Matching a target band gap within crystals that contain tin

This section searches 8 crystals that contain tin for a band gap of 2.609 eV, with a tolerance of 0.100 eV. The band gap is calculated for each candidate in turn, with r2SCAN+rVV10 in VASP. The calculations start from structures that had already been relaxed with PBE.

For each candidate, the mean atomic mass is already known:

```
candidate  structure  mean atomic mass (u)
SnO2          rutile                 50.24
Sr2TiSnO6       C2/m                 43.78
ZrSnPb2O6       Pmm2                 72.03
Pt4Si3Sn3      P-6m2                122.07
Cu2AgSn      Heusler                 88.42
Si3Sn             R3                 50.74
PdSn4           Ccce                116.25
Ba2ZrSnO6     P4/mmm                 58.06
```

Earlier results for crystals that contain tin show that those with a higher mean atomic mass mostly have a smaller band gap. This guides the choice of the next candidate.

First, PdSn4 is calculated. Its band gap is 0.000 eV. To bring the value up, a crystal with a lower mean atomic mass is chosen: Ba2ZrSnO6, at 58.06 u. It gives 2.554 eV. This is the crystal the search was looking for, found after two runs.